Adjustment of pressure to set the effective hole mass of CO2 (Cmce)

This section finds, by PBEsol+D3(BJ) calculations in Quantum ESPRESSO 7.5, the pressure at which the effective hole mass of CO2 (Cmce) comes within 0.05 mₑ of 2.14 mₑ. All structures had been relaxed with HSE06+D3 before these calculations. Calculations are available only at 0, 2, 4 and 6 GPa.

The first run, at 4 GPa, gives 2.30 mₑ. Too high, and with a single point the direction is undetermined. A second run at 0 GPa yields 3.17 mₑ. Since the result moved away from the target, the search turns to the other side, 6 GPa, giving 2.13 mₑ. This satisfies the tolerance for the target value 2.14 mₑ, and the search ends after three runs. An interpolated estimate of the setting for exactly 2.14 mₑ is 5.88 GPa.

The following table lists all runs, ordered by time of execution.

| pressure (GPa) | hole mass (mₑ) |
|---|---|
| 4 | 2.30 |
| 0 | 3.17 |
| 6 | 2.13 |